For ZrNbN2 (P4/mmm), a Fermi velocity of 8.554 ×10⁵ m/s is wanted, within 0.008 ×10⁵ m/s. The biaxial strain in the (001) plane that gives it is found from PBE calculations in CP2K 2026.2. A separate method, PBEsol, was used earlier to relax the structures. No settings other than -0.5, 0, +0.5 and +1 % can be used for the runs.

The first run is made at 0 %. It gives 8.601 ×10⁵ m/s.
This is too high. From one run, the direction is not known. So a second run is made at +0.5 %. It gives 8.556 ×10⁵ m/s.
The tolerance is met, so no further runs are needed.